For GeS (Pnma), the aim is a minimum direct gap of 1.315 eV within 0.002 eV. The number of layers is varied, and each setting is calculated with rev-vdW-DF2 in Quantum ESPRESSO. We were able to run the calculations at 1, 2, 3 and 4 layers, and at no other settings.

The initial setting is 1 layer, and it gives 1.662 eV.

With the first run at the extreme setting and its value too high, there is no room to move outward. The search proceeds with 3 layers and obtains 1.321 eV.

The change was in the right direction but too small, so we go on to 4 layers and obtain 1.316 eV.

Since this matches the target of 1.315 eV within the tolerance, no further runs are needed.

The table below lists all runs described above, in the order in which they were made.

| layers | minimum direct gap (eV) |
|---|---|
| 1 | 1.662 |
| 3 | 1.321 |
| 4 | 1.316 |